For MnFe5Se6 (P-3m1), the biaxial strain in the (0001) plane was sought at which the maximum atomic spin moment equals 2.35 μB to within 0.02 μB, using the unnamed code with LDA. Only the settings -1.2, 0, +1.2 and +2.4 % can be used for the runs.

The search was started at +1.2 %, where a value of 2.58 μB was obtained. A value above the target was obtained, and one run alone gives no direction, so -1.2 % was tried next, with the result 2.34 μB. With this result inside the tolerance, the search was concluded after two runs.